This section describes a search for the pressure that brings the density of Au (fcc) to 19.718 g/cm³, within a tolerance of 0.060 g/cm³. All runs used EAM in LAMMPS. Only the settings 0, 3, 6 and 12 GPa are accessible in these calculations.

The first run, at 0 GPa, gives 19.423 g/cm³.
At this point the value is too low. It is known that pressure raises the density. Following this, we chose 6 GPa, which gives 20.048 g/cm³.
The linear estimate based on the last two runs is about 2.8 GPa. At 3 GPa, the nearest setting available, the result is 19.741 g/cm³.
That result lies within the tolerance, so the search stops after three runs.